# Search over pressure for a target band gap in Zn2Cd3HgTe6 (P3m1)

At what pressure does the band gap of Zn2Cd3HgTe6 (P3m1) come to 0.506 eV, within 0.020 eV? To answer this, we carried out PBE calculations with VASP. The setting can take only the values 0, 1.5, 3, 4.5 and 6 GPa, and no other values were available for the calculations.

Starting at 3 GPa, we obtain 0.431 eV.

The value is below the target. Since one run alone cannot tell us which way to go, we tried 4.5 GPa next and obtained 0.508 eV.

With this, the target of 0.506 eV is met within the tolerance, and the search is finished after two runs.